For Sc2PBr (P4/mmm), the mean nearest-neighbour distance is to be brought to 2.787 Å, within 0.005 Å, by choosing the pressure. Calculations with PET-MAD-S 1.6 in UPET 0.3.1 at different settings settle the question. Calculations are available only at 0, 4, 8 and 12 GPa, so the answer has to be chosen from among these settings.

At 0 GPa, the first run gives a value of 2.894 Å. The result up to now is too high. It is known that pressure usually brings the atoms closer together, so the setting should be changed in that sense, and we therefore try 4 GPa, obtaining 2.852 Å. A straight line through the last two runs reaches the target at about 10.2 GPa. The nearest available setting is 12 GPa, which gives 2.787 Å. This meets the target of 2.787 Å within the tolerance, which ends the search.

Taken together, the runs described so far are these, listed in the order in which they were performed:

```json
[
  {"pressure (GPa)": 0, "mean nearest-neighbour distance (Å)": 2.894},
  {"pressure (GPa)": 4, "mean nearest-neighbour distance (Å)": 2.852},
  {"pressure (GPa)": 12, "mean nearest-neighbour distance (Å)": 2.787}
]
```